To find a crystal among 11 crystals that contain nitrogen with an effective hole mass of 0.484 mₑ (within 0.020 mₑ), candidates were calculated one after another at the LAK level using VASP 6.6.1.

The following table collects the minimum direct gaps of the candidates, which are known from earlier calculations.

| candidate | structure | minimum direct gap (eV) |
|---|---|---|
| GaAlN2 | P3m1 | 3.649 |
| Sc4InN5 | I4/m | 2.018 |
| Sc2GaN3 | P-3m1 | 2.567 |
| AlIn2BN4 | Cm | 1.118 |
| YScAlN3 | P3m1 | 2.166 |
| YScGaN3 | Imm2 | 2.228 |
| GaIn2BN4 | Pm | 1.158 |
| Ga2InBN4 | Pm | 1.867 |
| Al2Ga3InN6 | P31m | 2.794 |
| GaIn4BN6 | P3 | 0.779 |
| Ga2InB2N5 | I-4m2 | 2.177 |

In earlier results for crystals that contain nitrogen, crystals with a larger minimum direct gap mostly had a larger effective hole mass as well, which guides the selection here.

1. Calculated first, Sc2GaN3 has an effective hole mass of 0.752 mₑ.
2. With the result above the target, we turned to Sc4InN5, whose minimum direct gap of 2.018 eV is smaller, and found 0.473 mₑ.

Since this lies within the tolerance, this crystal is the one that was looked for, and two runs were needed in all.